The minimum direct gap of Si5GeN8 (Pm) was to be brought to 4.05 eV, within 0.02 eV, by choosing the strain along [010] under uniaxial stress. Each run used LDA in CP2K 2026.2. The geometries came from an earlier relaxation with r2SCAN. Runs were possible only at -1, 0, +1 and +2 %.

Run 1 was made at 0 % and gave 4.20 eV. Too high, but one point did not fix the direction. A second run at −1 % gave 4.33 eV. The last two results, joined by a straight line, pointed to about +1.2 %. The nearest setting was +1 %, which gave 4.05 eV. The tolerance was met at this point, and the search for 4.05 eV was complete.